# Adjusting share of Sb replaced by As to reach a chosen lattice parameter c in Ga2SbP (P-4m2)

Goal: a lattice parameter c of 5.558 Å (within 0.010 Å) for Ga2SbP (P-4m2), to be reached by adjusting the share of Sb replaced by As. All runs used r2SCAN in the unnamed plane-wave code. Runs were possible only at 0, 33.3, 66.7 and 100 %.

First run at 66.7 %: 5.643 Å. Too high. With only one point the direction was not known, so a second run followed at 100 %, giving 5.563 Å. That met the target within the tolerance. The search was closed after two runs.